## A hunt through sheets that contain chromium for a target maximum atomic spin moment

We are looking for a crystal with a maximum atomic spin moment of 2.74 μB, within 0.02 μB, among 11 sheets that contain chromium. The maximum atomic spin moment of each candidate is calculated with PBEsol in the unnamed code, one by one. From previous calculations, the candidates have these values of mean nearest-neighbour distance:

```
candidate   mean nearest-neighbour distance (Å)
CrCoS2Br2                                 2.320
CrNiS2Br2                                 2.333
Cr2I5Br                                   2.615
Cr4BrCl3O4                                2.090
CrIO                                      2.195
Cr2BrClO2                                 2.102
CrBrO                                     2.126
VCr2Te4Se2                                2.522
CrClO                                     2.079
CrIBr2                                    2.531
CrBr3                                     2.478
```

Previous results give us a rule of thumb for sheets that contain chromium. When their mean nearest-neighbour distance is larger, their maximum atomic spin moment is mostly larger too, and this guides the choice. First up is CrNiS2Br2, and its maximum atomic spin moment is 2.50 μB. That falls short of the target, which points to a larger mean nearest-neighbour distance. The choice is Cr2I5Br, with a mean nearest-neighbour distance of 2.615 Å, and it comes out at 2.79 μB. The linear estimate from the last two results is a mean nearest-neighbour distance of about 2.566 Å. That makes CrIBr2, with 2.531 Å, the nearest remaining match, and it gives 2.77 μB. That is too high, so the next pick has a smaller mean nearest-neighbour distance: CrBr3, at 2.478 Å. It gives 2.74 μB. That matches the target of 2.74 μB, so this crystal is the one the search was after.